Target: a volume per atom of 14.235 Å³ ± 0.600 Å³, among 15 crystals of two elements. Each volume per atom is calculated individually with PET-OMat-S in UPET. For all candidates, the mean atomic mass is known in advance:

| candidate | mean atomic mass (u) |
|---|---|
| Pt2Rh (CdI2 type) | 164 |
| GdO (zinc blende) | 87 |
| Co9Pd (Amm2) | 64 |
| ZrN (P6_3/mmc) | 53 |
| AlCo (P2_13) | 43 |
| AlSb (P4/mmm) | 74 |
| V3Ga (Cmmm) | 56 |
| ZrGa2 (Cmmm) | 77 |
| TlBr (rock salt) | 142 |
| MnFe3 (P-6m2) | 56 |
| Zr2Cd (I4/mmm) | 98 |
| Ni4Pd (C2/m) | 68 |
| MnCo7 (Cmm2) | 58 |
| Au7W (Im-3m) | 195 |
| SnC7 (Cm) | 25 |

In earlier results for crystals of two elements, the volume per atom is mostly larger where the mean atomic mass is higher. The search relies on this within these crystals.

The first candidate is ZrGa2, with a volume per atom of 18.071 Å³.

The result is above the target. We move to a lower mean atomic mass and try ZrN (53 u), which gives 14.201 Å³.

The search therefore ends here, with this crystal as the one sought.